The question considered here is which share of Nb replaced by Zr gives Ta3Nb3Sn2 (Pmm2) a lattice parameter a of 5.296 Å, to within 0.008 Å. It is answered with PBEsol calculations carried out in VASP. The set of settings at which calculations were possible is limited to 0, 33.3, 66.7 and 100 %.

The search begins at 100 %, where the value obtained is 5.352 Å. A value that is too high at an extreme setting leaves only one direction open. Accordingly, 33.3 % was examined next, and it gave 5.269 Å.

On a linear estimate from the last two points, the target should be reached at roughly 55 %. At 66.7 %, the nearest setting available, the calculation gives 5.291 Å. The result is therefore within the tolerance, and the search concludes.